**Using pressure to steer BiSbO4 (Cmmm) toward a chosen volume per atom**

This search concerns BiSbO4 (Cmmm): which pressure gives a volume per atom of 14.266 Å³, within 0.050 Å³? Each run is a PBEsol calculation in SIESTA. Only the settings 0, 4, 8 and 12 GPa are available, so the search is limited to these values.

At 8 GPa, the first result is 13.936 Å³.

The current value is too low. From physics, pressure lowers the volume per atom. That points us to 4 GPa, and the run gives 14.260 Å³.

That result is close enough to the target of 14.266 Å³, and we stop after two runs.